The question was at which thickness of a film with (100) faces the work function of CaMnSi (P4/nmm) reaches 3.26 eV, within 0.04 eV. It was answered by calculations with PBE in VASP 6.6.1. Calculations are restricted to the settings 3.9, 5.9, 7.9 and 9.8 Å, and no others can be run.

The search was started at 5.9 Å, where 3.16 eV was obtained. Too low a value was obtained, and one run does not show which way to go. A second run at 7.9 Å gave 3.27 eV. The tolerance is met by this value, so the search was concluded.